KNbO3 (R3m): band gap controlled by biaxial strain in the (0001) plane

Target: a band gap of 1.93 eV ± 0.01 eV for KNbO3 (R3m). Setting varied: biaxial strain in the (0001) plane. Method: PBEsol, run in SIESTA. Only the settings -1, 0, +1 and +2 % are available for runs.

At 0 % the first run gives 1.86 eV. The result falls short of the target. A second run, at −1 %, shows the direction and gives 1.81 eV. Drawing a straight line through the last two results puts the target near +1.4 %. The run at +1 %, the nearest setting, gives 1.93 eV. At +1 % the value is 1.93 eV, which meets the target of 1.93 eV. The search took three runs.